For ZrSi2O6 (C222), the biaxial strain in the (100) plane giving a mean nearest-neighbour distance of 1.648 Å within 0.001 Å is searched for, using PET-OMAD-S as implemented in UPET 0.3.1. The settings considered here are restricted to -4.5, -3, -1.5 and 0 %.

Starting at 0 %, the calculation gives 1.659 Å. It is known that stretching a crystal usually moves its atoms apart. With the current value too high, the calculation was therefore repeated at -3 %, which yielded 1.651 Å. A straight line through the last two runs reaches the target at about -4.1 %. The nearest available setting, -4.5 %, gives 1.648 Å. The target is thus reached within the tolerance, and the search was completed after three runs.